Calculations with PBE in SIESTA are used to find the biaxial strain in the (001) plane at which the strain normal to the plane of Li6WSiTe8 (P-42m) comes to 0.619 %, within 0.060 %. Runs are possible at -1.6, -0.8, +0.8 and +1.6 %, and not at any setting in between.

The first run, at +1.6 %, gives -0.577 %. Here the value is too low, and a crystal that is stretched in a plane usually gets thinner across it. This points to +0.8 % as the next setting, which yields -0.243 %. A linear estimate from the last two results places the target near -1.26 %, so the next run is at -1.6 %, the closest setting. It gives 0.605 %. The result lies within the tolerance, and the search stops here.

For reference, all of these runs are collected in the following table in the order they were carried out.

```
strain (%),normal strain (%)
1.6,-0.577
0.8,-0.243
-1.6,0.605
```